The question here is which strain along [001] under uniaxial stress gives Zn7HgTe7Se (Pm) a density of 5.76 g/cm³, within 0.01 g/cm³. I calculated it with PET-OMat-S in UPET. Runs are possible at -2, -1, 0, +1 and +2 % and at no other settings.

Starting at 0 %, I get 5.70 g/cm³. The result so far is too low. Since stretching a crystal usually lowers its density, I moved to −2 %, which gives 5.77 g/cm³. That is close enough to 5.76 g/cm³, so I ended the search here. Interpolated between runs, 5.76 g/cm³ falls at roughly −1.71 %.